A target density of states near the Fermi level among films that contain tantalum

Using PBEsol in the unnamed code, we go through 10 films that contain tantalum one at a time, looking for a density of states near the Fermi level of 0.318 states/eV per atom within 0.020 states/eV per atom. Here is the mean nearest-neighbour distance for each candidate, taken from earlier calculations.

| candidate | crystal structure | film | mean nearest-neighbour distance (Å) |
|---|---|---|---|
| Ta3W5Mo2(100) | – | 8 Å, Mo at the surface | 2.66 |
| TiTa2Si2(100) | P4/mbm | 9.9 Å | 2.51 |
| Ta2CoRu(110) | P4/mmm | 8.5 Å | 2.52 |
| TiTaSi4(010) | Amm2 | 5.3 Å | 2.49 |
| TaNbN2(11-20) | P-6m2 | 8.9 Å | 2.10 |
| ZrTa2C3(100) | P2_1/m | 11.1 Å | 2.15 |
| TaWSi4(010) | Cmmm | 12.0 Å | 2.56 |
| TiTaC2(11-20) | R-3m | 7.7 Å | 2.11 |
| HfTa2C3(001) | I4/mmm | 20.2 Å | 2.20 |
| Ta2AsP(11-20) | P-6m2 | 8.3 Å | 2.50 |

The choice is guided by earlier results for films that contain tantalum, in which those with a larger mean nearest-neighbour distance mostly have a higher density of states near the Fermi level.

Our first calculation, for TiTa2Si2(100), gives 0.760 states/eV per atom. The value is too high. Going to a smaller mean nearest-neighbour distance, the next candidate is HfTa2C3(001) at 2.20 Å, giving 0.328 states/eV per atom. That matches 0.318 states/eV per atom within the tolerance, so this crystal is our answer.